We determine the pressure at which the minimum direct gap of Cd4SeS3 (Cm) reaches 1.06 eV to within 0.01 eV, using PBE calculations performed with VASP. Calculations could be carried out only at 0, 2, 4 and 6 GPa.

We begin at 0 GPa, which gives 0.87 eV. A result that is too low at the outermost setting leaves only one direction open. The subsequent run therefore used 4 GPa, for which the value was 1.02 eV.

The straight line through the preceding two runs meets the target at roughly 5.1 GPa. At the nearest available setting, 6 GPa, the result is 1.08 eV. Although 4 GPa and 6 GPa are neighbouring settings whose results enclose the target of 1.06 eV, both remain outside the tolerance. The search therefore ends without a match. The closest result, 1.08 eV, belongs to 6 GPa, and interpolation suggests that the target would be reached at about 5.3 GPa.

All runs described above are collected in the table below, in chronological order.

```
pressure (GPa)  minimum direct gap (eV)
0                                  0.87
4                                  1.02
6                                  1.08
```